# Dependence of the in-plane stress of Si2Ge4SnPb (I-4) on biaxial strain in the (001) plane

This section determines, by GFN1-xTB calculations in tblite, the biaxial strain in the (001) plane that brings the in-plane stress of Si2Ge4SnPb (I-4) to -1.06 GPa within 0.20 GPa. The set of permitted settings is restricted to -2, -1, +1 and +2 %.

Run 1: at +1 %, result 0.87 GPa.
The setting -1 % is chosen next, since the value so far is too high and more stretching needs more tensile stress. The calculation at -1 % gives -0.95 GPa.
The tolerance is met, and no further runs are needed. The search took two runs.